At which biaxial strain in the (001) plane does the density of BaTiO3 (Amm2) come to 6.08 g/cm³, within 0.02 g/cm³? This is determined with LDA in the unnamed code. Calculations are available for 0, +1.2, +2.4 and +3.6 % only.

At 0 %, the first run yields 6.31 g/cm³. The result is too high, and stretching a crystal usually lowers its density. The next setting is therefore +1.2 %, for which 6.20 g/cm³ is obtained. Linear estimation from the last two results gives about +2.5 %. At +2.4 %, the nearest setting available, 6.09 g/cm³ is obtained. The target of 6.08 g/cm³ is met within the tolerance, and the search is stopped.